# Looking through crystals that contain nitrogen for a set value of density

We have 11 crystals that contain nitrogen and want the one whose density is 2.9 g/cm³, give or take 0.3 g/cm³. Using AM05 in SIESTA, we compute the density candidate by candidate. Each candidate's mean atomic mass is known in advance, and the table lists it.

| candidate | structure | mean atomic mass (u) |
|---|---|---|
| ZrTi2Ta2N5 | Immm | 61.89 |
| Na2PNO6 | Pm | 18.70 |
| W2MoN3 | P3m1 | 84.28 |
| In2PN | P-4m2 | 68.66 |
| Zr8SiCN6 | C2/m | 53.37 |
| SrGaNO2 | P4/mmm | 40.67 |
| Rb2Se2SN2O3 | Pm | 43.69 |
| MgSiN2 | Pna2_1 | 20.10 |
| Ga3AlN4 | P3m1 | 36.52 |
| ZrWN2 | P-6 | 75.77 |
| Ga3InSbN3 | Cm | 60.97 |

We can use a trend from earlier results. For crystals that contain nitrogen, the density is mostly higher where the mean atomic mass is higher.

The first candidate, Na2PNO6, comes out at 2.2 g/cm³. Below the target, so we choose MgSiN2, whose mean atomic mass of 20.10 u is higher, and obtain 3.1 g/cm³. So this is the crystal we wanted, and the search ends here.